The aim is to find, among 14 crystals that contain titanium, one with a formation energy of −3.23 eV/atom, within 0.10 eV/atom. Candidates are calculated one by one with HSE06 in the unnamed plane-wave code. Below is the volume per atom for each candidate, as found in earlier calculations.

```
candidate	volume per atom (Å³)
ScTiO3 (Pmn2_1)	9.720
HfTiTe2 (P-62m)	22.122
HfTi2N (Cmmm)	14.756
Ba3Ti2SnO9 (P-3m1)	13.033
TiTa2W (Heusler)	17.044
TiGe3N4O2 (P1)	14.618
Ti2NbGe6 (C222)	15.713
ZrHfTi2N4 (Pmm2)	10.543
Hf3TiO8 (Immm)	12.000
TiTaSi (P-62m)	15.550
TiNi4Ge3 (Im-3m)	12.447
TiAl3 (P6_3/mmc)	15.651
TiPd3Si8 (Pm-3m)	16.334
Ti3Ru (Cmcm)	15.546
```

Among crystals that contain titanium, a larger volume per atom has mostly gone with a higher formation energy in earlier results. The choice follows this trend. The search starts with TiPd3Si8, which gives −0.14 eV/atom. Since the value is too high, ScTiO3 is tried next for its smaller volume per atom of 9.720 Å³. It gives −3.26 eV/atom. That matches −3.23 eV/atom within the tolerance. The search stops after two runs.